**Finding the biaxial strain in the (0001) plane that gives MoS2 (P6_3/mmc) a desired minimum direct gap**

Here the question is at which biaxial strain in the (0001) plane the minimum direct gap of MoS2 (P6_3/mmc) comes to 1.642 eV (within 0.020 eV). Calculations with LDA in PySCF 2.15.1 provide the answer. All structures were taken from an earlier relaxation with PBE+D3(BJ). Runs are available at -1, 0, +1 and +2 % and at no other settings.

The first run, at 0 %, gives 1.741 eV. Since the result is too high and one run alone does not show the direction, a second run followed at +2 %. It yields 1.529 eV. A straight line through the last two runs reaches the target at about +0.9 %. The nearest available setting is +1 %, which gives 1.631 eV. This is close enough to 1.642 eV to satisfy the tolerance, and the search stops at this point.